For InAgSe2 (I-42d), we look for the strain along [001] under uniaxial stress that gives a volume per atom of 28.36 Å³ (within 0.01 Å³). Calculations with HSE06 in VASP will tell us. Keep in mind that we cannot pick any setting we like. Runs exist for 0, +0.8, +1.6 and +2.4 % and nothing else.

Our starting point is 0 %. There the value is 28.26 Å³. We are too low at the moment. Recall that stretching a crystal usually gives it more volume. This points us to +1.6 %, which gives 28.33 Å³. Fit a straight line to the last two points. The target falls at roughly +2.29 %. So we run at +2.4 %, the nearest setting. We get 28.36 Å³. This is within the tolerance, and the search ends. In total we made three runs.